### Which biaxial strain in the (0001) plane gives GaPO4 (P3_121) the band gap we want?

At which biaxial strain in the (0001) plane does the band gap of GaPO4 (P3_121) reach 4.466 eV, within 0.006 eV? I answer this with PBE calculations in VASP 6.6.1. You can choose among -1.5, -0.75, 0, +0.75 and +1.5 %, since these are the settings at which runs can be done.

I begin with +1.5 %, which yields 4.341 eV.

My first run already used a setting at one end of the range, and its value came out too low. That leaves only settings on one side, so I try +0.75 % next. It gives 4.374 eV.

The linear estimate from the last two runs is about -1.34 %. I use -1.5 %, the nearest available setting, which gives 4.463 eV.

The result lies within the tolerance, so I am done after three runs.